This memo records a search for the pressure at which Se2C (P4_2/mnm) has a mean nearest-neighbour distance of 1.6812 Å, within 0.0004 Å, using HSE06+D3 in VASP 6.6.1. The accessible settings are limited to 0, 1, 2, 3 and 4 GPa.

Run 1 at 0 GPa: 1.6864 Å.

Value so far: too high. Known behaviour: pressure usually brings the atoms closer together. Next setting: 2 GPa, result 1.6813 Å. This satisfies the tolerance, so no further runs are needed. Total: two runs.